A beginner's guide to choosing among crystals of two elements by effective hole mass

Using LDA in FLEUR, we calculate the effective hole mass of one candidate at a time, looking among 12 crystals of two elements for one that gives 2.066 mₑ within 0.040 mₑ. The geometry of each crystal comes from an earlier relaxation with r2SCAN, a separate method.

Earlier calculations give the band gap for every candidate, as shown in the following table.

| candidate | structure | band gap (eV) |
|---|---|---|
| Mg3P2 | P-3m1 | 1.130 |
| TiO2 | fluorite | 1.019 |
| SrO | rock salt | 3.162 |
| CaCl2 | rutile | 5.042 |
| CrSi2 | P6_422 | 0.308 |
| ZrO2 | fluorite | 3.244 |
| ThO2 | fluorite | 4.340 |
| MgCl2 | rutile | 4.320 |
| AlP | wurtzite | 1.804 |
| Li3Sb | Fm-3m | 0.732 |
| SrS | rock salt | 2.295 |
| PbCl2 | rutile | 2.831 |

Among crystals of two elements, earlier results show that the effective hole mass is mostly larger when the band gap is larger. This guides our choice of candidate.

Our first calculation is for PbCl2, with a result of 1.242 mₑ. To bring the value up toward the target, we try CaCl2, with a larger band gap of 5.042 eV. The result is 2.047 mₑ. This is within the tolerance of the target, so this crystal is the one we were looking for.